At which pressure does the density of ZrTiW2Si4 (Pmm2) reach 8.896 g/cm³, within 0.040 g/cm³? We answer this with PBE calculations in VASP. We can only run the calculation at the following settings: 0, 4, 8 and 16 GPa.

Our first calculation is at 8 GPa. It gives 8.552 g/cm³. The value so far is too low. Since pressure raises the density, the next run uses 16 GPa, which gives 8.888 g/cm³. This matches the target of 8.896 g/cm³ within the tolerance, so the search stops after two runs.